The question here is which of 12 crystals of four elements has an effective electron mass of 3.2 mₑ, within 0.1 mₑ. The effective electron mass is calculated with TPSS in Quantum ESPRESSO, one candidate at a time. The relaxation of the structures was done separately, with PBEsol, before these calculations. The table below lists the band gap for each candidate, taken from earlier calculations.

```json
[
  {"candidate": "Zn2CdHgS4", "structure": "Cm", "band gap (eV)": 1.056},
  {"candidate": "CsKCd2Cl6", "structure": "Fm-3m", "band gap (eV)": 2.160},
  {"candidate": "BaSrTi2O6", "structure": "Amm2", "band gap (eV)": 2.084},
  {"candidate": "NaLaTi2O6", "structure": "P4/mmm", "band gap (eV)": 2.208},
  {"candidate": "YScAl2O6", "structure": "P4/mmm", "band gap (eV)": 2.018},
  {"candidate": "LaYAl2O6", "structure": "P4/mmm", "band gap (eV)": 3.260},
  {"candidate": "Sr2HfTiO6", "structure": "Pmm2", "band gap (eV)": 2.635},
  {"candidate": "BaCa2Ti3O9", "structure": "Cmmm", "band gap (eV)": 2.068},
  {"candidate": "YScP2O8", "structure": "I-4m2", "band gap (eV)": 4.751},
  {"candidate": "Zn6CdHgS8", "structure": "P3m1", "band gap (eV)": 1.045},
  {"candidate": "Ba2HfTiO6", "structure": "Pmm2", "band gap (eV)": 2.584},
  {"candidate": "MgZn6HgS8", "structure": "P3m1", "band gap (eV)": 1.302}
]
```

What helps here is that, for crystals of four elements, earlier results show a larger band gap mostly going with a larger effective electron mass. I picked candidates on that basis.

Starting with LaYAl2O6, the result was 0.5 mₑ.

The value is too low, so the next choice was YScP2O8, whose band gap is larger at 4.751 eV. It came out at 3.2 mₑ.

Since that is close enough to 3.2 mₑ, this crystal is the one the search was meant to find, and the search ends after two runs.